**Crystals that contain oxygen: selection by minimum direct gap**

Target: a minimum direct gap of 2.8 eV, within 0.2 eV. Candidates: 11 crystals that contain oxygen. Each is calculated in turn with PBEsol+D3(BJ), using GPAW 26.7.0.

Earlier calculations give the volume per atom of each candidate:

```
candidate  structure  volume per atom (Å³)
AlHO2           Pnnm                  6.89
Ga2O3           R-3c                  9.86
SrO        rock salt                 16.45
ZnO         P4_2/mnm                 12.12
CaH2O2         P-3m1                 10.07
LiAlO2          R-3m                  7.96
ZnO         wurtzite                 11.59
SiO2          P6_222                 13.89
MgZnO2         P-6m2                 10.97
BeO         P4_2/mnm                  7.17
Ba2NaBrO6      Fm-3m                 13.37
```

Since earlier results for crystals that contain oxygen mostly pair a larger volume per atom with a smaller minimum direct gap, the search is guided by the volume per atom. The search starts with ZnO (P4_2/mnm), which gives 0.7 eV. Since the value is too low, the next candidate has a smaller volume per atom: Ga2O3, with 9.86 Å³. Result: 2.8 eV. With this result the target 2.8 eV is met, and this crystal is the answer.